A crystal of required band gap, sought among crystals that contain zirconium

Among 13 crystals that contain zirconium, one is sought whose band gap lies within 0.200 eV of 3.150 eV. The band gap is obtained candidate by candidate from r2SCAN calculations in VASP 6.6.1. The calculations start from structures relaxed beforehand with PBE.

The following table gives the known mean atomic mass of every candidate.

```
candidate,structure,mean atomic mass (u)
ZrNiSi4,R-3m,43.7
Zr2HfTiN4,Cmmm,58.1
Zr2Cd,I4/mmm,98.3
Zr6AlSiC4,P-6m2,54.2
Ba2ZrFeO6,Fm-3m,51.8
ZrSi2O6,C222,27.0
BaZrSnPbO6,P4mm,65.0
Zr3HfO8,I-42m,48.3
ZrTiO4,P2_1/m,33.8
SrZrO3,Cmcm,45.4
ZrHfSiO6,P3m1,43.8
ZrHfO4,I4_1/a,55.6
Cs2ZrAsP,Immm,92.6
```

In earlier results for crystals that contain zirconium, those with a higher mean atomic mass have mostly shown a smaller band gap. The search makes use of this. Starting with Zr6AlSiC4, one obtains 0.000 eV. The value lies below the target, so ZrSi2O6, whose mean atomic mass of 27.0 u is lower, is calculated next, giving 5.540 eV. Linear estimation from the last two results points to a mean atomic mass near 38.7 u. ZrTiO4, whose mean atomic mass is 33.8 u, is the closest left, and it gives 3.184 eV. The result falls within the tolerance of the target, so this is the crystal being sought.